For Si5Ge (I-4m2), I look for the biaxial strain in the (001) plane at which the mean nearest-neighbour distance comes to 2.3459 Å, within 0.0010 Å, using r2SCAN in VASP. I can run the calculations at -2.25, -1.5, -0.75 and 0 % and at no other settings.

My first run is at 0 %. It gives 2.3650 Å. The value so far is too high. Since stretching a crystal usually moves its atoms apart, I move to −1.5 %, which gives 2.3500 Å. A straight line through the last two results points to about −1.91 %. I run −2.25 %, the closest setting available, and it gives 2.3426 Å. Although 2.3459 Å falls between the results for the neighbouring settings −2.25 % and −1.5 %, neither of them comes within the tolerance, so the search ends without a match. Of the two, −2.25 % comes closest with 2.3426 Å, and interpolating linearly between them puts the target near −1.92 %.

For reference, this table collects every run from the text above, in the order in which I ran them.

```
strain (%)	mean nearest-neighbour distance (Å)
0	2.3650
-1.5	2.3500
-2.25	2.3426
```